The aim is to find the biaxial strain in the (100) plane at which the density of Mg3Zn5O8 (Cm) reaches 4.797 g/cm³, to within 0.005 g/cm³. Calculations with PET-MAD-S 1.6+D3(BJ) in UPET are used for this. Only the following settings can be calculated: -2.25, -1.5, -0.75 and 0 %.

At -0.75 %, the first result is 4.726 g/cm³. With the result too low and given that stretching a crystal usually lowers its density, the search moves to -2.25 %: 4.799 g/cm³. The result is close enough to the target, and no further runs are needed.